The task was to find the pressure that brought the change in volume per atom of PbO (Pbcm) to -8.056 %, within 0.300 %. Calculations were done with r2SCAN+rVV10 in VASP 6.6.1. The available runs covered 1, 2, 3 and 4 GPa and no other settings.

At 4 GPa, the first result was -9.595 %. Because the first run, at an extreme setting, already gave a value that was too low, the search could only move in one direction. 3 GPa came next and gave -7.862 %. This was within the tolerance, and the search ended after two runs. Interpolating between runs, exactly -8.056 % would have been reached at about 3.11 GPa.